**Finding the strain along [001] under uniaxial stress that gives Mg2ZnCdTe4 (Cm) a target volume per atom**

Which strain along [001] under uniaxial stress brings the volume per atom of Mg2ZnCdTe4 (Cm) to 32.019 Å³, within 0.009 Å³? The answer is sought with PBEsol in VASP 6.6.1. Calculations are available only at the following settings: -1.5, -1, -0.5 and 0 %.

At 0 %, the result is 32.190 Å³. So far the result is too high. It is known that stretching a crystal usually gives it more volume. The search therefore continues with -0.5 % and obtains 32.130 Å³. A straight line through the last two runs reaches the target at about -1.43 %. The nearest available setting is -1.5 %, which gives 32.019 Å³. That falls within the tolerance, which ends the search. It took three runs in total.